Calculations with AM05, performed in VASP 6.6.1, are used to find the share of Pb replaced by Sn at which PbSe (rock salt) has a mean nearest-neighbour distance of 3.02 Å, allowing a deviation of 0.01 Å. Calculations are available only at the settings 0, 25, 50, 75 and 100 %.

The first run, at 100 %, gives 2.98 Å. The result of the first run, made at an end of the range, is too low. Only settings on one side are left, and 50 % comes next, giving 3.02 Å. That result is within the tolerance, and the search is complete after two runs.